# Picking a crystal by its mean nearest-neighbour distance from crystals of space group I-4m2

Using PET-MAD-S 1.6 in UPET, I calculate the mean nearest-neighbour distance of 10 crystals of space group I-4m2 one by one until one comes to 1.7678 Å, within 0.0300 Å. The mean atomic mass is known for all candidates. The table below shows it.

| candidate | mean atomic mass (u) |
|---|---|
| Al5As3P2 | 42.16 |
| GaSb2As2P | 82.34 |
| LaNb2AgO7 | 49.51 |
| Ga2InB2N5 | 34.59 |
| Zn5TeSe4 | 77.04 |
| Ga2InSb3 | 103.26 |
| AlIn2SbP2 | 73.39 |
| Cd2PbS3 | 88.03 |
| MgScSe2I | 70.82 |
| Hf2TiTaN4 | 80.23 |

Among crystals of space group I-4m2, earlier results show that a higher mean atomic mass mostly comes with a larger mean nearest-neighbour distance. So I use the mean atomic mass to decide which candidate to try.

1. For Cd2PbS3, the first candidate, I get a mean nearest-neighbour distance of 2.6018 Å.
2. The result is above the target. I therefore choose Al5As3P2, with a lower mean atomic mass of 42.16 u, and get 2.4147 Å.
3. Too high. The next candidate should have a lower mean atomic mass, so I pick Ga2InB2N5 (34.59 u), which gives 1.7829 Å.

So this crystal is the one I wanted, and I stop here.